We search 11 crystals that contain selenium for one with a minimum direct gap of 2.586 eV to within 0.100 eV, running PBE0 calculations in VASP 6.6.1 one candidate at a time. All calculations start from structures relaxed earlier with PBEsol. Below, each candidate is listed with its mean atomic mass, which we already know.

| candidate | mean atomic mass (u) |
|---|---|
| Zn2CdTeSe2 (P3m1) | 88 |
| ZnCdTeSe (P3m1) | 96 |
| Sr3GeSe4 (Pm-3m) | 81 |
| LiAgSe (P4/nmm) | 65 |
| Cd2TeSe (R3m) | 108 |
| Mg2Cd2SeS3 (P3m1) | 56 |
| Zn3HgTe2SeS (P3m1) | 95 |
| Tl5CuSe8 (P-42m) | 123 |
| PbSe (rock salt) | 143 |
| Cd2Pb2SeS3 (P3m1) | 102 |
| CaSe (rock salt) | 60 |

Earlier results for crystals that contain selenium show that those with a higher mean atomic mass mostly have a smaller minimum direct gap. We use this to guide the choice. The first candidate is Cd2TeSe, with a minimum direct gap of 1.725 eV. Since the result is below the target, we pick a crystal with a lower mean atomic mass, namely Zn2CdTeSe2 (88 u). It gives 2.238 eV. A linear estimate from the last two results points to a mean atomic mass near 74 u. Among those left, Sr3GeSe4 is closest with 81 u, and its result is 2.245 eV. The value falls short, so we look for a lower mean atomic mass. LiAgSe has 65 u and gives 2.575 eV. This crystal is the one we were looking for, and the search stops here.